### Finding the biaxial strain in the (0001) plane that gave Ge5Sn3 (P3m1) a set volume per atom

Calculations with GFN1-xTB in tblite 0.8.0 were used to find the biaxial strain in the (0001) plane that brought the volume per atom of Ge5Sn3 (P3m1) to 27.245 Å³, within 0.030 Å³. Settings available for the runs: -1, -0.5, 0, +0.5 and +1 %. Nothing in between could be run.

Started at 0 %. Result: 27.331 Å³.

The value so far was too high. Since stretching a crystal usually gives it more volume, the next run used -1 %, on the side this pointed to, and gave 27.086 Å³.

From a straight line through the last two points, the target lay at about -0.35 %. At -0.5 %, the nearest available setting, the result was 27.259 Å³.

That met the target within the tolerance. The search was closed after three runs.